Among 10 films that contain germanium, a crystal with an ionisation energy of 8.86 eV, within 0.04 eV, was sought. Candidates were calculated one after another using LDA in SIESTA. These calculations started from structures that had already been relaxed with PBEsol.

For each candidate, band gap was available from earlier calculations and is shown here.

```
candidate         crystal structure                    film  band gap (eV)
Ge3TeSeS(010)                    Cm                   7.9 Å           0.76
Si2GeSn(11-20)                 P3m1         4.1 Å, H-capped           2.78
Ge2TeS(010)                      Cm                   6.0 Å           0.61
Si2Ge(11-20)                  P-3m1         3.9 Å, H-capped           2.03
ZnGeN2(100)                  Pna2_1                   5.4 Å           1.61
SiGeO4(010)                  P2_1/c                   4.3 Å           3.04
Si2GeN4(010)                 P2_1/m                   7.4 Å           0.96
SiGeP2(010)                      Cm                   3.5 Å           0.50
Ge15Sb2N18(0001)                  –  8 Å, Sb at the surface           0.71
Ge3N4(0001)                       –   8 Å, N at the surface           0.68
```

Among films that contain germanium, a larger band gap had mostly gone with a higher ionisation energy in earlier results, and the choice was guided by this.

For the first candidate, Ge15Sb2N18(0001), the calculated ionisation energy was 5.20 eV.

Being too low, the value called for a crystal with a larger band gap. SiGeO4(010), at 3.04 eV, was chosen and gave 8.84 eV.

The tolerance was met with this crystal, and the search ended.